The question was what biaxial strain in the (010) plane brings the mean nearest-neighbour distance of SiGe2Sn (Pmm2) to 2.476 Å, give or take 0.002 Å. I searched for the answer with r2SCAN in VASP. Of all the settings, only -3, -2, -1 and 0 % are open to me for runs.

I started at 0 % and got 2.504 Å. The value so far was too high. Since stretching a crystal usually moves its atoms apart, I knew which side to go to, and the next run at -2 % gave 2.477 Å. That falls within the tolerance, so I did not need further runs. It took two runs in all.